**Finding the pressure that gives Hf3Nb2N5 (R-3m) a chosen density**

In this example we want to find the pressure at which the density of Hf3Nb2N5 (R-3m) comes to 11.863 g/cm³, within 0.020 g/cm³. We answer this with calculations using r2SCAN in VASP. Only 0, 3, 6 and 12 GPa are available as settings for the runs, and any answer must be chosen from among them.

Our first calculation, at 0 GPa, yields 11.749 g/cm³.

Because the current value is too low, we need to push it the other way. Here a basic physical fact helps: pressure raises the density. Following it, we choose 3 GPa and obtain 11.865 g/cm³.

That result is close enough to the target, 11.863 g/cm³, and the search ends after two runs.

Between the runs, the value would pass through exactly 11.863 g/cm³ at about 2.95 GPa, according to interpolation.